How the density of TiVW2N2 (C222_1) depends on biaxial strain in the (001) plane

The target is a density of 12.03 g/cm³ for TiVW2N2 (C222_1), within 0.02 g/cm³. I varied the biaxial strain in the (001) plane and calculated each setting with PBE in VASP. The runs are limited to -3, -2, -1 and 0 %.

Starting at -1 %, I got 11.89 g/cm³. Right now the value is too low. Since stretching a crystal usually lowers its density, I moved to -3 %. The value there is 12.20 g/cm³. A straight line through the last two runs reaches the target at about -1.9 %. The nearest available setting is -2 %, which gives 12.04 g/cm³. That result meets the target within the tolerance. No further runs are needed.